**How the thickness of a film with (0001) faces can be chosen to give InNi3 (P6_3/mmc) a required surface energy**

Our question concerns InNi3 (P6_3/mmc): for which thickness of a film with (0001) faces is its surface energy equal to 1.583 J/m², within a tolerance of 0.006 J/m²? We answer it by calculation, using the unnamed plane-wave code with r2SCAN. In the present case, a calculation can be run at 4.2, 6.2, 8.3 and 10.4 Å only.

The first run, at 4.2 Å, gives 1.504 J/m². With the first run at an end of the range and its result too low, the remaining candidates lie on one side. 6.2 Å is run next and gives 1.585 J/m². The result, 1.585 J/m² at 6.2 Å, is close enough to 1.583 J/m², and the search ends here after two runs.